# Looking through crystals that contain tantalum for a target formation energy

Using PET-OMat-S in UPET 0.3.1, we search 9 crystals that contain tantalum for one with a formation energy of −0.1086 eV/atom, allowing a deviation of 0.0200 eV/atom. Candidates are calculated one at a time.

From earlier calculations, the candidates have the following values of mean nearest-neighbour distance.

```
candidate	structure	mean nearest-neighbour distance (Å)
ZrTa5C6	P-3m1	2.24
Ta7NbN8	P-6m2	2.21
Ti2TaVSi6Ge2	C2	2.54
Ta2Se3	P2_1/m	2.59
TaW2MoC4	Amm2	2.21
Ti2TaVSi4Ge4	C222	2.57
TiTaC	P3m1	2.16
Ta3Ru	Cmcm	2.72
TaMo3	P4/mmm	2.76
```

The choice of candidate is guided by earlier results for crystals that contain tantalum, in which a larger mean nearest-neighbour distance mostly came with a higher formation energy.

The first candidate is Ti2TaVSi4Ge4, with a formation energy of −0.3884 eV/atom.

The value lies below the target. We therefore choose a crystal with a larger mean nearest-neighbour distance, namely TaMo3 (2.76 Å), which gives −0.1219 eV/atom.

That is close enough to −0.1086 eV/atom, and the search among the crystals is complete.